Using PBE in VASP 6.6.1, we determined the biaxial strain in the (001) plane required for the band gap of Sc3AlB2N6 (Cm) to equal 1.704 eV within 0.010 eV. Runs are available at -0.5, 0, +0.5 and +1 % and at no other settings.

At 0 %, the initial run gave a value of 1.631 eV.

The value is too low, and one point alone does not indicate the direction of the trend. A second run at −0.5 % gave 1.546 eV.

A straight line through the last two points reaches the target at about +0.43 %. The nearest available setting is +0.5 %, which gave 1.701 eV.

With this value inside the tolerance, the search was concluded.

The runs set out above are listed again below, in the order in which they were completed.

| strain (%) | band gap (eV) |
|---|---|
| 0 | 1.631 |
| −0.5 | 1.546 |
| 0.5 | 1.701 |